**Searching sulfur-doped crystals for a chosen change in volume per atom**

Out of 14 sulfur-doped crystals, one with a change in volume per atom of 5.2 % is sought, within 0.2 %. Each candidate is calculated in turn with r2SCAN in VASP.

Previous calculations provide the distance to the site's neighbours for all candidates:

| candidate | crystal structure | defect | mean distance to neighbours (Å) |
|---|---|---|---|
| In2AsP | Cm | S-doped, cell of 24 atoms | 2.6664 |
| LiZnSb | half-Heusler | S-doped, cell of 24 atoms | 2.6360 |
| Ge3Sn3N8 | P-6 | S-doped, cell of 28 atoms | 2.4465 |
| YBi2ClO4 | P4/mmm | S-doped, cell of 32 atoms | 3.5718 |
| Nb2PC | P6_3/mmc | S-doped, cell of 32 atoms | 2.6058 |
| Al3CuAs2Se2 | P-4m2 | S-doped, cell of 32 atoms | 2.4375 |
| Si3Bi2O9 | P6_3/m | S-doped, cell of 28 atoms | 2.1104 |
| InSb | zinc blende | S-doped, cell of 32 atoms | 2.7166 |
| Ti2InN | P6_3/mmc | S-doped, cell of 32 atoms | 2.2881 |
| VC | rock salt | S-doped, cell of 32 atoms | 2.3096 |
| PbSe | rock salt | S-doped, cell of 32 atoms | 3.0382 |
| W2C | P-31m | S-doped, cell of 27 atoms | 2.3601 |
| Si3Ge3N8 | Imm2 | S-doped, cell of 28 atoms | 2.2386 |
| Sr3P4 | Fdd2 | S-doped, cell of 28 atoms | 2.5425 |

Previous results for sulfur-doped crystals suggest a link: a larger distance to the site's neighbours mostly comes with a smaller change in volume per atom. The choice of candidates follows this.

The first candidate is S-doped PbSe. Its change in volume per atom comes out as −0.6 %.

Since the value is too low, S-doped Si3Bi2O9 is chosen next for its smaller distance to the site's neighbours, 2.1104 Å. It gives 5.9 %.

The last two results, on a straight line, point to a distance to the site's neighbours of about 2.2103 Å. Among those left, S-doped Si3Ge3N8 is closest with 2.2386 Å. Its result is 5.1 %.

That settles it: this is the crystal that was looked for.